This section looks for the pressure that brings the lattice parameter a of Cd3TeC (Pmmm) to 3.75 Å within 0.01 Å. Each run is a PBE calculation in CP2K. Calculations are limited to this set: 0, 1, 2 and 4 GPa.

The first run, at 0 GPa, gives 3.82 Å. A value that is too high has to be corrected, and because pressure usually shortens the lattice parameters, the correction means going to 1 GPa. That run gives 3.78 Å. A straight line through the last two runs reaches the target at about 1.7 GPa. The nearest setting available is 2 GPa, which gives 3.74 Å. At 2 GPa the value is 3.74 Å, which is close enough to 3.75 Å. This took three runs.

For reference, here are all of the runs in the order they were carried out.

```json
[
  {"pressure (GPa)": 0, "a (Å)": 3.82},
  {"pressure (GPa)": 1, "a (Å)": 3.78},
  {"pressure (GPa)": 2, "a (Å)": 3.74}
]
```